We want to find the strain along [001] under uniaxial stress at which YBi2ClO4 (P4/mmm) has a density of 7.263 g/cm³, give or take 0.007 g/cm³. To find it, we run PBE calculations in VASP. The available settings are limited to 0, +0.75, +1.5 and +2.25 %.

We start at +2.25 % and get 7.173 g/cm³. Our current value is too low, and stretching a crystal usually lowers its density. The search therefore moves to +1.5 %, which gives 7.216 g/cm³. A linear estimate from the last two runs points to about +0.68 %. The nearest setting we can use is +0.75 %, and it gives 7.260 g/cm³. This lies within the tolerance around the target of 7.263 g/cm³, and the search stops after three runs.